Tuning the density of BPO4 (I-4) by biaxial strain in the (100) plane

The question is at which biaxial strain in the (100) plane the density of BPO4 (I-4) reaches 2.825 g/cm³, within 0.010 g/cm³. We answer it with optB88-vdW calculations in CP2K 2026.2. For this question, the choice is limited to -1.5, 0, +1.5 and +3 %, since those are the only settings at which runs are possible.

We start at +1.5 %. This gives 2.743 g/cm³. The current value is too low, and stretching a crystal usually lowers its density. This points to -1.5 % as the next setting. The run gives 2.895 g/cm³. Drawing a straight line through the last two results, the target falls at about -0.1 %. The nearest setting we can use is 0 %. It gives 2.821 g/cm³. This is acceptably close to the target of 2.825 g/cm³, so the search is complete.

The table below lists all runs described above, in the order in which they were made.

```
strain (%)  density (g/cm³)
1.5                   2.743
-1.5                  2.895
0                     2.821
```